Biaxial strain in its plane as a means of setting the band gap of Sn3Se4S2 (single layer)

The aim is to find, by calculation with PBEsol in VASP 6.6.1, the biaxial strain in its plane for which the band gap of Sn3Se4S2 (single layer) equals 0.819 eV within 0.006 eV. Calculations are available at -0.8, 0, +0.8 and +1.6 % and at no other settings.

The search opens with a run at 0 %, which gives 0.808 eV.

The value falls short of the target, but one run alone does not reveal which way the setting should change. A second run at -0.8 % gives 0.776 eV.

Going in the opposite direction, to +0.8 %, gives 0.838 eV, since the previous step had led the wrong way.

The neighbouring settings 0 % and +0.8 % bracket the target of 0.819 eV, yet neither result lies within the tolerance. The closer of the two is 0 %, with 0.808 eV. A straight line between the two results reaches the target at about +0.29 %.